Finding the share of Na replaced by Li that gives NaI (rock salt) its wanted Poisson's ratio

Calculations with PBEsol in VASP tell us at which share of Na replaced by Li the Poisson's ratio of NaI (rock salt) equals 0.273 within 0.002. The available runs use 0, 25, 75 and 100 %, and nothing lies in between.

The search begins at 100 %, which gives 0.228. The search starts at the end of the available range, but the value there is too low. As a result, every remaining candidate lies on one side, and 25 % comes next. It yields 0.267.

The value moves toward the target without reaching it. A run further on, at 0 %, returns 0.273. This lies within the tolerance, so the search stops after three runs.